The question here is which of 9 crystals that contain selenium reaches a band gap of 1.0 eV, give or take 0.1 eV. We calculated the band gap one candidate at a time, using HSE06+D3(BJ) in the unnamed code. The structures we used were relaxed beforehand with a different method, PBEsol. Here is the mean atomic mass of each candidate, which is known before the search starts.

```
candidate,mean atomic mass (u)
K4Se3S3 (P1),48.95
Zn6SeS5 (P-4m2),52.63
Lu2SeO2 (P-3m1),92.18
K2SeS2 (Cmc2_1),44.26
Sr2MgB2Se6 (C2/m),63.18
InSe (Pnnm),96.90
K4Se5S (Cm),58.33
Hg6SeS5 (P-4m2),120.23
K2Se3 (Cmc2_1),63.02
```

To pick candidates, we used a trend from earlier results for crystals that contain selenium. There, a higher mean atomic mass mostly comes with a smaller band gap.

For K4Se3S3, our first candidate, we get a band gap of 1.9 eV. The result is too high. Sr2MgB2Se6, with a mean atomic mass of 63.18 u, is a candidate with a higher mean atomic mass, and it gives 1.8 eV. Since this is too high, the next candidate should have a higher mean atomic mass. We chose InSe (96.90 u) and got 0.9 eV. This crystal fits the target of 1.0 eV, and the search ends after three runs.